We look among 12 crystals of space group Cm for one whose volume per atom is 27.98 Å³, to within 0.70 Å³. Each candidate is calculated separately with PET-MAD-S 1.6 in UPET. Each candidate with its mean atomic mass, which we already have:

```
candidate     mean atomic mass (u)
Ga2In2Sb2AsP                    90
SnPbTeS                        121
GaIn5N6                         61
Ga5InP6                         54
AlGa2Au3Te6                    127
AlIn4As2P3                      73
Cd5HgTe6                       127
Sc2SiGeO7                       28
Nb3Co6AgW3                      99
VW2Si3Ge3                       80
Zn3Te2S                         81
Al2InSb2As                      81
```

In earlier results for crystals of space group Cm, mean atomic mass and volume per atom mostly rise together: a higher mean atomic mass, a larger volume per atom. That tells us where to look.

First candidate: Sc2SiGeO7. Its volume per atom comes out at 11.97 Å³.

The result is below the target, so we move to a higher mean atomic mass. Ga2In2Sb2AsP has 90 u and gives 27.99 Å³.

That fits, so the search stops with this crystal after two runs.